Which of 9 crystals that contain ruthenium has a maximum atomic spin moment of 3.80 μB, to within 0.10 μB? To answer this, the maximum atomic spin moment is calculated for individual candidates in turn, using PBE+U in VASP 6.6.1.

The candidates and their volume per atom, as obtained in earlier calculations, are listed in the table below.

| candidate | structure | volume per atom (Å³) |
|---|---|---|
| Gd3IrRu | P6_3/m | 24.6 |
| Gd2In3Ru2 | Pnma | 22.4 |
| La2NiRuO6 | P2_1/c | 12.6 |
| CaFe3Ru4O12 | Im-3 | 10.9 |
| Gd2Ru3Si5 | Ibam | 16.6 |
| GdFe2Ru2Ge2 | Pnnm | 15.6 |
| EuRu2GeC | Cmcm | 16.6 |
| Ca2MnRuO6 | P2_1/c | 11.6 |
| LiGd2RuO6 | P2_1/c | 11.8 |

Within crystals that contain ruthenium, earlier results show a larger maximum atomic spin moment for most of those with a larger volume per atom. This serves as a guide in choosing among the candidates.

The first candidate is LiGd2RuO6, whose maximum atomic spin moment comes out as 6.84 μB.

With the result too high, a candidate with a smaller volume per atom is selected, namely CaFe3Ru4O12 at 10.9 Å³. It yields 3.62 μB.

Using a linear estimate from the last two results, the target corresponds to a volume per atom of about 11.0 Å³. Ca2MnRuO6 is closest with 11.6 Å³, and its calculation yields 3.79 μB.

The crystal sought has thus been found after three runs.